The task: find the biaxial strain in the (001) plane that gives La4SeSO4 (P2/m) a band gap of 2.45 eV, within 0.02 eV. We calculate with PBEsol in VASP. We restrict the search to the settings we can compute, which are 0, +1.2, +2.4 and +3.6 %.

The first run, at +3.6 %, gives 2.31 eV.

With the first run placed at the extreme end of the range and its result too low, the search could only move in one direction. +2.4 % was therefore tried next, giving 2.44 eV. This is close enough. We end the search here.